The question is which of 14 crystals of space group P-3m1 that contain sulfur has a longitudinal speed of sound of 4.20 km/s, to within 0.07 km/s. To answer it, we calculate the longitudinal speed of sound candidate by candidate, using PET-OMat-S in UPET. The mean atomic mass is already known for every candidate. Here it is:

| candidate | mean atomic mass (u) |
|---|---|
| MgPb2S3 | 89 |
| Nb2AlAsS4 | 52 |
| Sr2MgS3 | 49 |
| Ba3SeS2 | 93 |
| La2TeS2 | 94 |
| Ca3SeS2 | 44 |
| SrAg2S2 | 73 |
| Cd3SeS2 | 80 |
| Ni2SeS | 57 |
| Sr3SeS2 | 68 |
| Mg2SnS3 | 44 |
| KIrS2 | 74 |
| LiIrS2 | 66 |
| Zn2SnS3 | 58 |

Earlier results for crystals of space group P-3m1 that contain sulfur show that those with a higher mean atomic mass mostly have a lower longitudinal speed of sound. We use this to guide our choice. Our first candidate, Mg2SnS3, gives 5.70 km/s. That is too high, so next we try a crystal with a higher mean atomic mass: MgPb2S3, whose mean atomic mass is 89 u. It gives 3.95 km/s. Following a straight line through the two latest results, we want a mean atomic mass near 83 u. Cd3SeS2, with 80 u, is the closest one left. It gives 4.24 km/s. That is the crystal we wanted. The search ends here.